## Target Debye temperature: a search over crystals of three elements

The aim is to find, among 13 crystals of three elements, one with a Debye temperature of 505.22 K ± 20.00 K. Candidates are calculated one by one with PET-OMAD-S+D3(BJ) in UPET.

The table below lists the volume per atom of each candidate from earlier calculations.

| candidate | structure | volume per atom (Å³) |
|---|---|---|
| LuInN2 | I4_1/amd | 12.4 |
| W2MoSi6 | C222 | 12.9 |
| NaTaO3 | P4/mbm | 11.7 |
| ZnCd2Te3 | Imm2 | 30.8 |
| ZnSiN2 | R-3m | 8.3 |
| ZnCdSe2 | P3m1 | 24.4 |
| Zn7Se3S4 | R3m | 19.9 |
| AlIn2P3 | P3m1 | 23.0 |
| YSc6N7 | R-3m | 11.3 |
| Mg5Te3Se2 | I-4m2 | 29.2 |
| GeSnO4 | Cmmm | 10.6 |
| GaInAs2 | P-4m2 | 24.6 |
| Ga5As4P | R3m | 21.5 |

Among crystals of three elements, earlier results link a larger volume per atom to a lower Debye temperature in most cases. We use this to choose.

A first calculation on Mg5Te3Se2 gives 184.29 K. The result falls short of the target. We move to Zn7Se3S4, with a smaller volume per atom of 19.9 Å³, and get 309.38 K. To bring the value up, a crystal with a smaller volume per atom is chosen. This is LuInN2 (12.4 Å³), which gives 482.77 K. A linear estimate from the last two results gives a volume per atom of about 11.4 Å³. The closest remaining candidate is YSc6N7 (11.3 Å³), which gives 862.50 K. The result exceeds the target. We move to NaTaO3, with a larger volume per atom of 11.7 Å³, and get 573.94 K. Result: none found. The search rule and the data collected place the volume per atom of the wanted crystal between 11.7 Å³ and 12.4 Å³. Every candidate not yet tried lies outside this range. The closest value was LuInN2's, at 482.77 K.